# Adjusting biaxial strain in the (100) plane to reach a target density in ScTaO2 (Pnnm)

We want the biaxial strain in the (100) plane at which ScTaO2 (Pnnm) has a density of 10.13 g/cm³, to within 0.01 g/cm³. The runs below use PBEsol in Quantum ESPRESSO 7.5. Only the settings -0.5, 0, +0.5 and +1 % can be used here, so any value in between has to be judged from these runs.

We start at +1 %. This gives 9.91 g/cm³. At this point the result is too low. It is known that stretching a crystal usually lowers its density. Following that, the next run uses +0.5 %, and the value there is 9.98 g/cm³. Fitting a straight line to the last two runs gives about −0.57 %. The nearest available setting, −0.5 %, yields 10.13 g/cm³. That meets the target within the tolerance, which ends the search after three runs.